# Selecting from crystals that contain zinc on the basis of formation energy

Which of 10 crystals that contain zinc has a formation energy of −2.779 eV/atom, within 0.070 eV/atom? To answer this, the formation energy is calculated candidate by candidate at the optB88-vdW level using SIESTA. For each candidate, the volume per atom is already available from earlier calculations and is reported below.

```
candidate           volume per atom (Å³)
SrZnO2 (P4/mmm)                   14.171
ZnGeSnO4 (Imma)                   13.430
TiZnO3 (R-3)                      10.566
HfZn (CsCl type)                  17.591
ZnSe (wurtzite)                   24.144
BaZnSO (Cmcm)                     19.959
MgZn5O6 (P31m)                    12.156
ZnCdSn2O4 (P4/mmm)                14.572
Zn2SeS (F-43m)                    21.543
Zn2CdCuO4 (Pm)                    12.822
```

Previous results for crystals that contain zinc reveal a positive correlation: those with a larger volume per atom mostly exhibit a higher formation energy. This informs the order of evaluation. We begin with MgZn5O6, for which the formation energy is −2.040 eV/atom. The result is above the target, so TiZnO3, with a smaller volume per atom of 10.566 Å³, is calculated next and gives −2.771 eV/atom. This crystal thus satisfies the target, and the search ends after two runs in total.